BaYFeCuO5 (P4mm): the share of O replaced by N required for a prescribed lattice parameter a

Calculations at the PBEsol level in Quantum ESPRESSO 7.5 were used to locate the share of O replaced by N at which BaYFeCuO5 (P4mm) attains a lattice parameter a of 3.8574 Å, to within 0.0006 Å. Runs can be carried out only at 0, 5, 10 and 20 %, with no intermediate settings.

We began at 20 %, which yields 3.8639 Å. With the first run placed at one end of the range of settings and its result too high, all remaining candidates lie on a single side. Among them, 10 % comes next, and it gives 3.8623 Å. The value approaches the target but does not yet reach it. Going further, to 5 %, gives 3.8573 Å. The result lies close enough to 3.8574 Å to fall within the tolerance, and no further runs are needed.